**Sc6FeSb2 (P-62m): the share of Sc replaced by Hf at which a target lattice parameter c is reached**

This page records a search for the share of Sc replaced by Hf that gives Sc6FeSb2 (P-62m) a lattice parameter c of 3.5047 Å, within 0.0200 Å. All runs were made with PBEsol in VASP. Only the settings 0, 16.7, 66.7, 83.3 and 100 % can be used for the runs.

A first run at 83.3 % gives 3.5864 Å.

The value is too high. Since the direction is not yet known, 100 % is tried next, and 3.5174 Å is obtained.

The result lies close enough to the target, and no further runs are needed. In total, two runs were made.